Which of 11 crystals of space group R3 has a density of 5.901 g/cm³ within 0.100 g/cm³? Density is calculated one candidate at a time with SevenNet-l3i5 in SevenNet.

Known mean atomic mass of each candidate:

```
candidate    mean atomic mass (u)
Co3NiSi4                       43
Li2BiSbO6                      44
Ge3Sn3As8                      84
Ga2InBiO6                      56
MnCoSn2O6                      45
Sc4AlGa3O12                    30
Ti2Al9NiPt3                    66
Lu3GaO6                        69
Li2NbPO6                       23
Co3PdSi4                       49
AlFe3O6                        29
```

For crystals of space group R3, earlier results link a higher mean atomic mass mostly to a higher density. The choice of candidates follows this.

Starting with MnCoSn2O6: density 6.120 g/cm³. The result is too high, which points to a lower mean atomic mass. The next candidate is therefore Li2BiSbO6, with a mean atomic mass of 44 u, and it gives 5.883 g/cm³. Close enough to 5.901 g/cm³, so this is the crystal sought.